Using PBE in GPAW, we calculated the mean nearest-neighbour distance of one candidate at a time, looking among 8 crystals of space group P-43m for a value of 2.59 Å within 0.03 Å.

The mean atomic mass of each candidate was already known and was listed in the table below.

```
candidate,mean atomic mass (u)
ZnHg3S4,99.42
Y3ZnTlAs4,92.91
B4SbN3,25.88
SiGe4Pb3,117.53
ZrTi3Ni4Sn4,78.70
Si3Ge5,55.93
TaCu3S4,62.48
SiGe3C4,36.75
```

The choice was guided by earlier results for crystals of space group P-43m: among them, a higher mean atomic mass mostly came with a larger mean nearest-neighbour distance. A first run was made for Si3Ge5, giving 2.44 Å. The last value fell short of the target, so TaCu3S4, with its higher mean atomic mass of 62.48 u, was calculated next, giving 2.34 Å. The result for TaCu3S4 moved away from the target, against the rule of thumb, so mean atomic mass was not all that counted. The search went on. Since the value was below the target, the search moved to a higher mean atomic mass with Y3ZnTlAs4, at 92.91 u, which gave 2.73 Å. Treating the last two results as lying on a straight line suggested a mean atomic mass of about 81.99 u, so ZrTi3Ni4Sn4, with 78.70 u, was calculated next, yielding 2.59 Å. With the value inside the tolerance around the target of 2.59 Å, this crystal was the answer, found after four runs.